**Finding the biaxial strain in the (001) plane that gives Pd2As (Cmc2_1) a set mean nearest-neighbour distance**

The task: find the biaxial strain in the (001) plane that gives Pd2As (Cmc2_1) a mean nearest-neighbour distance of 2.575 Å, within 0.003 Å. We calculate with PBE in VASP. Only a fixed set of settings is available: -1.5, -0.75, 0, +0.75 and +1.5 %.

We begin with +0.75 %. This gives 2.525 Å. This is below the target. We do not yet know the direction, so a second run at +1.5 % follows. It yields 2.511 Å. The last two runs give a linear estimate of about -1.93 %. We choose -1.5 %, the closest setting, and find 2.577 Å. This meets the target of 2.575 Å. The search ends.

The table below gives the runs in the sequence they were made.

```
strain (%)	mean nearest-neighbour distance (Å)
0.75	2.525
1.5	2.511
-1.5	2.577
```